# Finding the biaxial strain in the (001) plane that gives HfTiO4 (C2/m) the minimum direct gap I want

The aim is to locate the biaxial strain in the (001) plane for which the minimum direct gap of HfTiO4 (C2/m) comes to 2.991 eV within 0.004 eV, using rev-vdW-DF2 in CP2K. The crystal structures were relaxed beforehand with PBEsol. The calculations can only be done at -1.6, -0.8, 0, +0.8 and +1.6 %, not at values in between.

A first calculation at 0 % comes out at 3.005 eV. The value is above the target. With only one run there is no way to know which direction helps, so a second calculation at -0.8 % follows and yields 3.029 eV. From a straight line through the last two runs, the target should be met at around +0.47 %. The closest setting is +0.8 %, and it gives 2.993 eV. The result is within the tolerance, which ends the search after three runs.